There are 12 candidates, all crystals that contain tantalum. The goal is a Fermi velocity of 3.357 ×10⁵ m/s, with a tolerance of 0.300 ×10⁵ m/s. Calculations use rSCAN in VASP 6.6.1, one crystal at a time.

Earlier calculations give the volume per atom of each candidate:

| candidate | volume per atom (Å³) |
|---|---|
| TaSn2B (P3m1) | 20.92 |
| TaNbNi2 (P4/mmm) | 14.01 |
| ScTa (P-3m1) | 20.60 |
| TaRu (CsCl type) | 15.72 |
| TaCo3 (Cu3Au type) | 11.65 |
| TaW2 (I4/mmm) | 16.37 |
| TaNbC2 (P4/mmm) | 11.24 |
| ZrTaC2 (P4/mmm) | 11.94 |
| TaC (rock salt) | 11.10 |
| TaCrC2 (P4/mmm) | 10.34 |
| TaB2 (P6/mmm) | 9.13 |
| ZrTa (P-3m1) | 20.48 |

Among crystals that contain tantalum, a larger volume per atom mostly goes with a lower Fermi velocity. Earlier results show this. The choice of candidate follows it.

The first candidate is TaC. Its Fermi velocity comes out at 10.022 ×10⁵ m/s. That is too high. The next candidate has a larger volume per atom: TaSn2B, at 20.92 Å³. It gives 3.111 ×10⁵ m/s. This crystal fits the requirement. No further candidates are needed.